Which of 11 crystals that contain phosphorus has a band gap of 1.36 eV, within 0.06 eV? Candidates were calculated one at a time using revPBE in PySCF 2.15.1. The structures were not relaxed in these runs. They had been relaxed earlier with PBE.

The mean atomic mass of each candidate was already known and is listed below.

| candidate | structure | mean atomic mass (u) |
|---|---|---|
| AlInAsP | P3m1 | 61.92 |
| TaNbAsP | Imm2 | 94.94 |
| Al3SbAsP3 | Pmm2 | 46.32 |
| B2PN | R3m | 16.65 |
| Al2GaInP4 | P-4m2 | 45.30 |
| Ta2SbPS2 | Cm | 96.46 |
| GaP | wurtzite | 50.35 |
| Ga2In2AsP3 | Cmm2 | 67.12 |
| Ga2PN | P3m1 | 46.11 |
| Al3InAsP3 | Pmm2 | 45.45 |
| Al3GaAsP3 | Pmm2 | 39.81 |

Previous results for crystals that contain phosphorus had shown that a higher mean atomic mass was mostly accompanied by a smaller band gap, and the next pick was based on this.

1. Run one was done for Ta2SbPS2 and gave 0.00 eV.
2. With the result too low, the search moved to a lower mean atomic mass: GaP (50.35 u), which gave 1.35 eV.

The result met the target of 1.36 eV within the tolerance, so this was the crystal being sought.